Here the target is a Debye temperature of 702 K, within 20 K. There are 16 crystals of space group P6_3mc to choose from. We work through them one at a time with PBEsol in the unnamed plane-wave code.

Each candidate's volume per atom is already known from earlier work. Here they are.

| candidate | volume per atom (Å³) |
|---|---|
| Mg2Pd3O8 | 11.04 |
| LiYGe | 19.42 |
| Ga2InP3 | 21.81 |
| TiMoSiC | 12.47 |
| ZnHgS2 | 22.11 |
| CaAlAsO | 18.29 |
| ScCdGe | 19.12 |
| NaCdP | 25.06 |
| WMo3N4 | 9.85 |
| LiLaGe | 22.69 |
| HgZnTe2 | 31.11 |
| LaAuPb | 26.31 |
| Ga2InN3 | 12.70 |
| Zn2HgTe3 | 30.02 |
| TiRuWC | 12.45 |
| ZrAlWC | 14.69 |

Among crystals of space group P6_3mc, a larger volume per atom mostly goes with a lower Debye temperature. We use this to choose the next candidate. The first candidate is LiYGe. Its Debye temperature comes out at 421 K. That is too low. So we pick a crystal with a smaller volume per atom: WMo3N4, whose volume per atom is 9.85 Å³. It gives 699 K. This is the crystal we were looking for.